The search covers 11 crystals of space group P3m1 that contain sulfur. The goal is a degree of spin polarisation near the Fermi level of 74 %, within 2 %. One by one, candidates get a PBE+D3(BJ) calculation in GPAW 26.7.0.

The volume per atom of every candidate is already known from earlier calculations. Here they are.

| candidate | volume per atom (Å³) |
|---|---|
| ZrVSe3S | 20.918 |
| NbVSe2S2 | 18.948 |
| ReMoSe3S | 18.850 |
| VWTe2S2 | 20.112 |
| VWTeS3 | 18.359 |
| VReSe2S2 | 17.431 |
| VMoTeS3 | 18.271 |
| VSnSe2S2 | 21.064 |
| V2TeSe2S | 19.673 |
| HfTaVS6 | 18.863 |
| NbVTeS3 | 19.270 |

Among crystals of space group P3m1 that contain sulfur, a larger volume per atom mostly goes with a higher degree of spin polarisation near the Fermi level, according to earlier results. The search uses this to pick the next candidate.

1. For VWTeS3, the first candidate, the degree of spin polarisation near the Fermi level is 48 %.
2. To bring the value up, we need a larger volume per atom. NbVTeS3 has 19.270 Å³ and gives 5 %.
3. This goes the wrong way. NbVTeS3 did not follow the trend, which shows that the volume per atom alone does not decide. We continue. To bring the value up, we need a larger volume per atom. VSnSe2S2 has 21.064 Å³ and gives 75 %.

So the search has found its crystal. It took three runs.